We ask at which share of Se replaced by S the mean nearest-neighbour distance of ZnSe (wurtzite) reaches 2.354 Å, within 0.006 Å, and answer with PBEsol calculations in VASP 6.6.1. The answer has to come from a fixed set of settings, because runs are possible only at 0, 25, 50, 75 and 100 %.

A first calculation at 25 % gives 2.383 Å. The result is above the target. To find the direction, we run at 75 % as well, and obtain 2.335 Å. We fit a straight line to the last two runs and read off about 55 %. The run at 50 %, nearest to that, gives 2.355 Å. This is within the tolerance, so the search stops here.